# Search for a target density among crystals of space group P-6m2 that contain sulfur

The density of 9 crystals of space group P-6m2 that contain sulfur is calculated one candidate at a time, with PET-MAD-S 1.6 in UPET 0.3.1, until one comes within 0.100 g/cm³ of 4.610 g/cm³.

The following table gives the known mean atomic mass of every candidate.

| candidate | mean atomic mass (u) |
|---|---|
| InPS2 | 52 |
| ZrTi7S8 | 43 |
| InAsS2 | 63 |
| Na3LiS4 | 26 |
| InSbS2 | 75 |
| Ti2P4S | 36 |
| InBiS2 | 97 |
| Pb6SeS5 | 124 |
| Mg3SeS2 | 36 |

Among crystals of space group P-6m2 that contain sulfur, earlier calculations indicate that those with a higher mean atomic mass generally also have a higher density, and the selection was made on this basis.

Na3LiS4 is calculated first and gives 2.039 g/cm³. The result lies below the target, so InBiS2, whose mean atomic mass is higher at 97 u, is calculated next. It yields 5.588 g/cm³. A straight line through the last two results puts the target at a mean atomic mass of about 77 u. Of the remaining candidates, InSbS2 comes nearest, with 75 u, and gives 4.790 g/cm³. A linear estimate from the last two results places the target near a mean atomic mass of 70 u. The closest remaining candidate is InAsS2 (63 u), which gives 4.700 g/cm³. Its value lies within the tolerance, and it is thus the crystal sought.